Matching a target minimum direct gap among crystals that contain copper

Among 12 crystals that contain copper, which one reaches a minimum direct gap of 5.206 eV, within 0.100 eV? Calculations with PBEsol0 in VASP go through them one at a time. The structures used here had been relaxed beforehand with a different method, PBEsol.

Here is the mean atomic mass of every candidate, which is known beforehand.

| candidate | structure | mean atomic mass (u) |
|---|---|---|
| LaCuSeO | P4/nmm | 74 |
| K5CuSb2 | R-3m | 63 |
| Cu8SO3 | P-42m | 49 |
| ScGaCu2O4 | P-3m1 | 38 |
| GaCuW2O8 | P2 | 52 |
| GaInCu2O4 | P-3m1 | 47 |
| Li2CuCl3 | P-3m1 | 31 |
| AlCuCl4 | P-42c | 39 |
| Cu2O | Pn-3m | 48 |
| AlGaCu2O4 | P-3m1 | 36 |
| Cu3AgO2 | Cmce | 55 |
| ScCuS2 | P3m1 | 43 |

Earlier results for crystals that contain copper show that those with a higher mean atomic mass mostly have a smaller minimum direct gap, which helps guide the choice.

We start with K5CuSb2. Its minimum direct gap comes out at 2.303 eV. That is too low, so a crystal with a lower mean atomic mass is next: Li2CuCl3, whose mean atomic mass is 31 u. It gives 5.180 eV. That is a match, which ends the search after two runs.